Searching crystals of space group I4/mmm for a chosen formation energy

The task is to find a crystal with a formation energy of -0.3865 eV/atom, within 0.0700 eV/atom. There are 9 crystals of space group I4/mmm to choose from. We calculate them one by one with PBE in VASP.

We already have the mean nearest-neighbour distance for all candidates from earlier calculations. They are listed below.

| candidate | mean nearest-neighbour distance (Å) |
|---|---|
| NbGa3 | 2.7049 |
| V2S5 | 2.2039 |
| Na4LiF5 | 2.2120 |
| LaMnPb2 | 3.1145 |
| CrW2MoO12 | 1.8544 |
| MnAu2 | 2.7837 |
| AgTeSe2 | 2.8302 |
| TiGa3 | 2.6883 |
| Al4In | 2.8766 |

We choose the next candidate with a rule from earlier results. For crystals of space group I4/mmm, the formation energy is mostly higher when the mean nearest-neighbour distance is larger.

The search begins with Na4LiF5, which gives -2.7379 eV/atom.

The result is too low. A crystal with a larger mean nearest-neighbour distance should help. We choose LaMnPb2, at 3.1145 Å, and get -0.1797 eV/atom.

The result is too high. A crystal with a smaller mean nearest-neighbour distance should help. We choose Al4In, at 2.8766 Å, and get 0.0886 eV/atom.

The result for Al4In moved away from the target, against the rule of thumb. So the mean nearest-neighbour distance is not all that counts. We continue the search. To bring the value down, a crystal with a smaller mean nearest-neighbour distance is chosen: TiGa3, at 2.6883 Å. It gives -0.3709 eV/atom.

This crystal meets the target of -0.3865 eV/atom. The search ends after four runs.